In this part I wanted to find out at which biaxial strain in the (0001) plane the strain normal to the plane of MgZn3O4 (P3m1) reaches -1.2 %, within 0.2 %. To answer this I ran calculations with PBEsol in VASP 6.6.1. Runs were possible only at -2, -1, +1 and +2 %, so I had to choose from these values.

I started at +2 % and got -2.3 %.
The value so far was too low. Since a crystal that is stretched in a plane usually gets thinner across it, I moved to -1 %, which gave 1.0 %.
The straight line through the two most recent points meets the target at about +1.0 %, so I chose +1 % as the nearest possible setting. This gave -1.1 %.
That is close enough to the target of -1.2 %, and the search ended after three runs.